## Which pressure gives Al7CoCu4 (Cmm2) the lattice parameter b we want

Goal: find the pressure at which the lattice parameter b of Al7CoCu4 (Cmm2) is 8.20 Å, give or take 0.01 Å. The calculations are done with PBEsol in Quantum ESPRESSO 7.5. Runs can only be done at the following settings: 0, 4, 8 and 16 GPa.

Our first run is at 0 GPa, with a result of 8.36 Å. Running 4 GPa next gives 8.28 Å. The choice of side comes from the fact that pressure usually shortens the lattice parameters, and the value before it was too high. A straight line through the last two runs reaches the target at about 8.0 GPa. The nearest available setting is 8 GPa, which gives 8.21 Å. This is close enough to the target of 8.20 Å, which ends the search after three runs.